Which of the crystals that contain zinc has the wanted minimum direct gap

So here's the problem: of 11 crystals that contain zinc, which one has a minimum direct gap of 1.999 eV, to within 0.080 eV? We'll compute the minimum direct gap one candidate at a time, with LMBJ in VASP 6.6.1. The structures weren't relaxed again. They had been relaxed with r2SCAN before. We start with the mean atomic mass, which is known for all of them.

```
candidate     structure  mean atomic mass (u)
Zn3CdO4            R-3m                 46.57
CaZn3O4            R-3m                 37.53
SrZn2O3            Immm                 44.40
BaSrZnP2         Cmc2_1                 70.46
MgZn3O4           P-4m2                 35.56
ZnCd3Te4           P3m1                114.13
MgZn3O4            R-3m                 35.56
ZnCd3Se4           P3m1                 89.81
LiZnP      half-Heusler                 34.43
ZnBeTe2          Pmc2_1                 82.40
ZnCd3S4            P3m1                 66.36
```

So for crystals that contain zinc, the earlier results suggest a rule: when the mean atomic mass is higher, the minimum direct gap is mostly smaller. We use that to pick candidates.

1. We start with Zn3CdO4, and its minimum direct gap comes out at 2.232 eV.
2. Too high. We go to a higher mean atomic mass and take ZnCd3S4, whose mean atomic mass is 66.36 u. That gives 2.807 eV.
3. Against what the rule of thumb suggests, ZnCd3S4 takes us further from the target, which shows the mean atomic mass isn't the whole story. Since that's too high, we look for a higher mean atomic mass. For ZnCd3Se4 the mean atomic mass is 89.81 u, and the result is 2.048 eV.

Since the result is within the tolerance of the target value, this is the crystal we wanted.